# Setting the maximum zone-centre phonon frequency without LO shift of Li2CuSb (F-43m) by biaxial strain in the (001) plane

The goal is the biaxial strain in the (001) plane at which Li2CuSb (F-43m) has a maximum zone-centre phonon frequency without LO shift of 365.7 cm⁻¹, to within 0.5 cm⁻¹. Each run uses PBEsol in GPAW. The available settings are -1, 0, +1 and +2 %. No others can be computed.

The first setting tried is 0 %. It yields 369.6 cm⁻¹. The result lies above the target. Which way to move is not yet clear, so a second run follows at +1 %. It gives 366.8 cm⁻¹.

The last step went the right way, but not far enough. We go further, to +2 %, and get 364.3 cm⁻¹. No available setting works. The results for +1 % and +2 % straddle the target of 365.7 cm⁻¹, yet neither is within the tolerance. We report +1 %, which gives 366.8 cm⁻¹. A linear estimate places the target at about +1.4 %.